The biaxial strain in the (001) plane is sought at which HfGeO4 (Cmmm) has a maximum zone-centre phonon frequency without LO shift of 780 cm⁻¹, within 4 cm⁻¹, using calculations with r2SCAN in VASP. Runs could be performed at 0, +1, +2 and +3 % and at no other settings.

The search starts at 0 %, which gives 826 cm⁻¹. The value from the first run, made at an extreme setting, exceeds the target. With the search thus confined to one side, +1 % follows and gives 806 cm⁻¹. A straight line through the last two runs reaches the target at about +2.3 %. The nearest available setting, +2 %, gives 788 cm⁻¹. Continuing in the same direction, the run at +3 % gives 769 cm⁻¹. Neither +2 % nor +3 %, adjacent among the available settings, gives a result within the tolerance, although the target of 780 cm⁻¹ lies between them. The better of the two is +2 %, with 788 cm⁻¹. A straight line through both results meets the target at roughly +2.4 %.